Which biaxial strain in the (110) plane brings the minimum direct gap of BN (zinc blende) to 8.47 eV? We accept results within 0.01 eV. Each run is done with CP2K 2026.2 at the PBE level. The list of possible settings is fixed: -3, -2, -1 and 0 %. Runs at other settings are not possible.

At −1 %, the first calculation gives 8.64 eV.

We are above the target. With one point the direction is unclear, so the next run is at −3 %. It yields 8.47 eV.

The result falls within the tolerance. The search is done, with two runs in total.